The aim was to find which of 14 films that contain hafnium has an ionisation energy of 5.7 eV, within 0.1 eV. Candidates were calculated one after another using PBE in SIESTA.

Earlier calculations provide the mean nearest-neighbour distance for every candidate. These values are given in the following table.

```
candidate,crystal structure,film,mean nearest-neighbour distance (Å)
Sr2ZrHfO6(001),P2_1/c,11.7 Å,2.1243
HfTiO4(100),–,"8 Å, O at the surface",1.9114
HfGeO4(010),Cmmm,10.0 Å,1.9728
Hf3Sn3Te2S10(110),–,"8 Å, Te at the surface",2.5149
Hf2Ti2SeO7(100),–,"8 Å, Se at the surface",1.9628
Zr3Hf2O10(100),–,"9 Å, Hf at the surface",2.0652
ZrHfO4(010),Pmmn,3.6 Å,1.9970
HfC(10-10),P6_3mc,9.8 Å,2.1513
HfO2(001),I4_1/amd,13.2 Å,2.0739
HfSiO4(110),F-43m,8.7 Å,1.6872
HfSnO4(110),C2/m,11.3 Å,2.0425
Sr2HfO4(010),Pbam,5.2 Å,2.1673
HfSnS4(110),–,"8 Å, S at the surface",2.4790
HfSn3O8(010),Cmmm,6.9 Å,2.0374
```

For films that contain hafnium, earlier results indicate that the ionisation energy is mostly lower where the mean nearest-neighbour distance is larger. The choice of candidates follows this trend.

HfTiO4(100) was calculated first and gave an ionisation energy of 6.7 eV.

Since the value was above the target, we chose a crystal with a larger mean nearest-neighbour distance. The choice was HfO2(001), at 2.0739 Å, which gave 5.7 eV.

It is therefore the crystal that was looked for. The search required two runs.